We want to know the shear strain between [100] and [001] for which the band gap of Ca4Bi2O (I4/mmm) comes to 0.827 eV within 0.005 eV. Calculations with EV93, carried out in VASP 6.6.1, will tell us. The structures entering these calculations come from an earlier relaxation with r2SCAN. You are limited to the settings 0, +1.5, +3 and +4.5 %, and no runs can be made at values in between.

Our first run is at 0 %, and it comes out at 0.887 eV.

Since the first run already sat at an end of the range and came out too high, the search can only move the other way. +3 % gives 0.828 eV. The result is within the accepted tolerance, so we can stop.